**Finding a crystal with a set maximum zone-centre phonon frequency without LO shift among crystals that contain calcium**

This section searches 10 crystals that contain calcium for a maximum zone-centre phonon frequency without LO shift of 1940.4 cm⁻¹, within 30.0 cm⁻¹. Each candidate is calculated in turn with PBEsol in VASP. The mean nearest-neighbour distance of each candidate is known from earlier calculations. The table lists these values.

| candidate | structure | mean nearest-neighbour distance (Å) |
|---|---|---|
| CaCS3 | R-3c | 1.928 |
| BaCaPb2O6 | P4/mmm | 2.283 |
| CaAuAs | P6_3mc | 2.735 |
| SrCa2Se3 | P-3m1 | 2.975 |
| CaGeBH | P3m1 | 1.729 |
| CaPt5 | P6/mmm | 2.730 |
| CaZn5 | P6/mmm | 2.657 |
| KCaZrBiO6 | F-43m | 2.230 |
| CaTe | P6_3/mmc | 3.086 |
| Ca3SbN | Pm-3m | 2.605 |

Within crystals that contain calcium, the maximum zone-centre phonon frequency without LO shift is mostly lower where the mean nearest-neighbour distance is larger. This rule from earlier results directs the search. Candidate 1 is CaPt5, with a maximum zone-centre phonon frequency without LO shift of 236.6 cm⁻¹. This result is too low. A crystal with a smaller mean nearest-neighbour distance is therefore next. This is CaGeBH, with a mean nearest-neighbour distance of 1.729 Å. It gives 1944.3 cm⁻¹. The tolerance is met. The search ends after two runs.